## The biaxial strain in the (0001) plane that gives SiGe3 (P3m1) a chosen volume per atom

The volume per atom of SiGe3 (P3m1) should come to 21.67 Å³, within 0.05 Å³. The biaxial strain in the (0001) plane that achieves this is sought with LDA in CP2K 2026.2. The available settings are -1.5, -0.75, 0, +0.75 and +1.5 %, and nothing in between can be run.

Starting at 0 % yields 21.16 Å³. The value so far is too low. Since stretching a crystal usually gives it more volume, the next setting is +1.5 %. It gives 21.70 Å³. This lies within the tolerance. Done in two runs. By interpolation between runs, about +1.417 % would give exactly 21.67 Å³.